At which pressure does the lattice parameter a of La (bcc) reach 4.23 Å, within 0.01 Å? Calculations with PBE in CP2K should answer this. Keep in mind that runs are restricted to 0, 1, 2 and 4 GPa.

The first run, at 0 GPa, gives 4.28 Å. We are too high at the moment. Since pressure usually shortens the lattice parameters, 1 GPa is the sensible next step. It comes out at 4.23 Å. So the setting is 1 GPa, giving 4.23 Å against a target of 4.23 Å. In total the search took two runs.